This section searches 13 films that contain cadmium for one whose band gap is 0.631 eV, within 0.100 eV. Each candidate is calculated separately with WC in SIESTA 5.4.2. Earlier calculations give the following values of mean nearest-neighbour distance for the candidates.

```
candidate         crystal structure                     film  mean nearest-neighbour distance (Å)
CdZnS2(11-20)                  P3m1                    7.9 Å                               2.3503
Li2ZnCdP2(11-20)                R3m                    4.2 Å                               2.4538
Mg6CdAu(0001)                     –  10 Å, Au at the surface                               2.9545
CaCd3Ag2Au6(110)                  –   7 Å, Ag at the surface                               2.8526
CaIn2Cd3Au6(110)                  –   7 Å, In at the surface                               2.9146
Mg6CdPb(0001)                     –  10 Å, Pb at the surface                               3.0880
CdCN2(110)                    I-42d                    3.4 Å                               1.4575
Mg3Cd(0001)                       –  10 Å, Cd at the surface                               3.0968
Cd3Se2S(10-10)                    –   11 Å, S at the surface                               2.5424
CdO(110)                          –   9 Å, Cd at the surface                               2.1494
ZnCdTeSe(11-20)                 R3m                    8.8 Å                               2.5293
In2CdSn3(010)                     –  10 Å, Cd at the surface                               3.0952
Mg2Cd3O5(110)                     –   9 Å, Mg at the surface                               2.0525
```

For films that contain cadmium, a larger mean nearest-neighbour distance has in earlier results usually been accompanied by a smaller band gap. The next candidate was selected accordingly.

The first calculation, for Mg2Cd3O5(110), yields a band gap of 0.947 eV. This result is too high, so a crystal with a larger mean nearest-neighbour distance is taken next: CdO(110), with 2.1494 Å. It gives 0.592 eV. Its value lies within the tolerance, and it is thus the crystal sought.